The question is at which biaxial strain in the (001) plane the in-plane stress of TiNbAl2Ru4 (P4/mmm) reaches −3.695 GPa, within 0.700 GPa. I answered it with vdW-DF calculations in SIESTA 5.4.2. The available settings for runs are -2, -1, +1 and +2 %, and no others.

The first run, at +2 %, gives 6.790 GPa. The value so far is too high. Since more stretching needs more tensile stress, the next run was +1 %, which gave 3.457 GPa. A straight line through the last two runs reaches the target at about −1.1 %. The nearest available setting is −1 %, which gives −3.728 GPa. That is close enough to −3.695 GPa, so no further runs are needed.